Question: which of the 15 crystals that contain gallium has a band gap of 0.557 eV, within 0.100 eV? The band gap is calculated with PBEsol in Quantum ESPRESSO 7.5, one candidate at a time.

Earlier calculations give the following values of volume per atom for the candidates.

\begin{tabular}{lrr}
\hline
candidate & structure & volume per atom (Å³) \\
\hline
AlGaAu2S4 & I-4 & 20.6 \\
Ga2Cd4AgAuO8 & C2 & 14.8 \\
YGaCu2O4 & P-3m1 & 13.1 \\
Sc4AlGa3O12 & R3 & 10.5 \\
GaCuSeO & P3m1 & 16.5 \\
ZnAlGaO4 & Imma & 9.9 \\
Y3GaN4 & P-4m2 & 16.0 \\
GaSb2AsP2 & P3m1 & 27.4 \\
Ga3In3Sb2N4 & Cm & 17.7 \\
ScGa2N3 & I-4m2 & 12.3 \\
Sc4GaN5 & R-3m & 10.8 \\
AlGa2Sb3 & P3m1 & 28.7 \\
Sc3GaCu4O8 & P-3m1 & 12.1 \\
VGaFe2 & Heusler & 11.2 \\
Ga3PN2 & I-4m2 & 13.9 \\
\hline
\end{tabular}

Trend for crystals that contain gallium from earlier results: larger volume per atom, mostly smaller band gap. The candidates are chosen accordingly.

First candidate: Ga2Cd4AgAuO8, with a band gap of 0.000 eV. Below the target, so the choice moves to a smaller volume per atom. Sc3GaCu4O8 (12.1 Å³) gives 1.043 eV. The last two results, joined by a straight line, place the target near a volume per atom of 13.4 Å³. YGaCu2O4, with 13.1 Å³, comes nearest and gives 0.605 eV. This meets the target of 0.557 eV, so the search ends with this crystal.